The aim was to find the strain along [100] under uniaxial stress at which the band gap of AlGaIn4N6 (Cm) reached 0.90 eV, within 0.01 eV. This was done with r2SCAN+D3(BJ) calculations in VASP. The crystal structures had been relaxed with r2SCAN before these calculations were made. Runs could be performed only at -3.6, -2.4, -1.2 and 0 %.

The search began at 0 %, which gave 1.01 eV.

At the outermost setting the value was too high. This left the settings on one side only, and of these −1.2 % was taken next. It gave 0.97 eV.

A straight line through the last two runs reached the target at about −3.3 %. The nearest available setting was −3.6 %, which gave 0.90 eV.

That value was close enough to 0.90 eV, and no further runs were made. In total the search took three runs.